Screening crystals that contain cadmium by maximum zone-centre phonon frequency without LO shift

The question was which of 10 crystals that contain cadmium has a maximum zone-centre phonon frequency without LO shift of 507 cm⁻¹, to within 10 cm⁻¹. I calculated the maximum zone-centre phonon frequency without LO shift for one candidate at a time with LDA in SIESTA. From earlier calculations, the bulk modulus of each candidate is as follows:

```
candidate,structure,bulk modulus (GPa)
CsCd4P3,R-3m,56.87
Cd2Sn2Se3S,R3m,70.16
ZnCdO2,P-4m2,138.07
ZnCdO2,P4/mmm,182.95
LiCdN,half-Heusler,109.16
Zn3CdCl8,R-3m,30.54
LiCdPtSn,F-43m,111.80
InCdBiTe,R3m,45.09
CdAgN,P-6m2,106.53
Mg2ZnCdO4,P4/mmm,178.17
```

Within crystals that contain cadmium, earlier results point to a higher maximum zone-centre phonon frequency without LO shift for those with a higher bulk modulus in most cases, so I used that as a guide. The search began with CsCd4P3, giving 292 cm⁻¹. Being below the target, this pointed towards a higher bulk modulus, so I took LiCdPtSn next, with a bulk modulus of 111.80 GPa, and got 320 cm⁻¹. Since the result is below the target, I picked ZnCdO2 (P4/mmm), whose bulk modulus is higher, at 182.95 GPa. It came out at 513 cm⁻¹. So this is the crystal in question, and the search ended after three runs.